# Density of SrCaTiO4 (I4mm) as a function of biaxial strain in the (001) plane

We search for the biaxial strain in the (001) plane that brings the density of SrCaTiO4 (I4mm) to 4.47 g/cm³ within 0.01 g/cm³, using rigid-ion Morse in LAMMPS. The setup permits calculations at -3, -2, -1 and 0 % and at no other settings.

A first calculation at 0 % returns 4.32 g/cm³. The current result is too low, and stretching a crystal usually lowers its density. The search therefore tries -1 % next and obtains 4.37 g/cm³. The straight line through the two latest runs hits the target at about -3.0 %. We take -3 %, the nearest setting, and obtain 4.47 g/cm³. The result lies within the tolerance, which ends the search after three runs.